# Determination of the biaxial strain in the (001) plane at which Pt4Si3Ge (Pm) attains a target in-plane stress

It was to be determined at which biaxial strain in the (001) plane the in-plane stress of Pt4Si3Ge (Pm) comes to 2.5 GPa within 0.3 GPa. Calculations were performed with UPET at the PET-OMAD-S level. Runs are available at -1, -0.5, +0.5 and +1 % only.

The starting point was +0.5 %, for which 1.3 GPa was found.

A value that is too low has been obtained up to this point. Since more stretching needs more tensile stress, the setting +1 % is selected next, and the result is 2.5 GPa.

The target of 2.5 GPa is thus met within the tolerance, and the search is ended after two runs.